Problem: among 8 crystals of space group P6/mmm, find one with a formation energy within 0.02 eV/atom of 0.09 eV/atom. Method: PBE+D3(BJ), in CP2K, calculating one candidate after another. Earlier calculations give the volume per atom of each candidate, listed in the table below.

```
candidate  volume per atom (Å³)
SrSi2                      21.8
BaSi2                      24.2
Ag2Hg                      18.8
SrAu2                      24.9
CaSi2                      19.5
Ag2Pb                      21.5
Ag2Bi                      21.9
Ag2P                       17.2
```

Earlier calculations on crystals of space group P6/mmm show that the formation energy mostly decreases as the volume per atom increases. This rule, which we apply only to crystals of space group P6/mmm, guides the choice.

1. For the first candidate, CaSi2, we obtain a formation energy of -0.32 eV/atom.
2. We are below the target, so we move to Ag2P, with a smaller volume per atom of 17.2 Å³. Its result is 0.41 eV/atom.
3. From a straight line through the last two results we estimate a volume per atom of 18.2 Å³. The nearest candidate left is Ag2Hg, with 18.8 Å³, giving 0.09 eV/atom.

We have found the crystal we were looking for, which ends the search.